### Screening crystals of space group P4/mmm by net spin moment per atom

The question is which of 8 crystals of space group P4/mmm has a net spin moment per atom of 0.39 μB, within 0.04 μB. The net spin moment per atom is calculated for one candidate at a time with r2SCAN in VASP. The structures used here come from earlier relaxations with PBEsol. Earlier calculations provide the density of states near the Fermi level for all candidates, listed here.

```
candidate  DOS within 0.2 eV of the Fermi level (states/eV per atom)
MnAl2Cu                                                        0.387
Al2CoNi                                                        0.546
BaCaCr2O6                                                      0.660
Co2RhRu                                                        1.281
MnFe6Ge                                                        0.743
TiRuBi2O6                                                      0.367
Cd6PtRuC2                                                      0.435
Sr2VFeO6                                                       0.206
```

Earlier results for crystals of space group P4/mmm show that those with a higher density of states near the Fermi level mostly have a larger net spin moment per atom. This guides the choice of the next candidate. I start with Al2CoNi, which gives 0.26 μB. Since the value is too low, a higher density of states near the Fermi level is needed. MnFe6Ge has 0.743 states/eV per atom and gives 2.13 μB. A straight line through the last two results puts the target at a density of states near the Fermi level of about 0.560 states/eV per atom. Of those left, BaCaCr2O6 comes nearest (0.660 states/eV per atom). It gives 0.40 μB. So this is the crystal that fits the target of 0.39 μB. The search ends after three runs.